CoRuSn2 (P2_1): the biaxial strain in the (010) plane that gives an in-plane stress of 2.17 GPa within 0.20 GPa is sought. Each run uses PBE in Quantum ESPRESSO 7.5. Runs are possible only at -1, -0.5, +0.5 and +1 %.

First run at −1 % gives −2.33 GPa. As more stretching needs more tensile stress, a value that is too low calls for a step toward +0.5 %. That run gives 1.09 GPa. Straight-line estimate: +0.97 %. Next run at +1 %, the nearest available, returns 2.12 GPa. The target is met within tolerance after three runs. No further runs.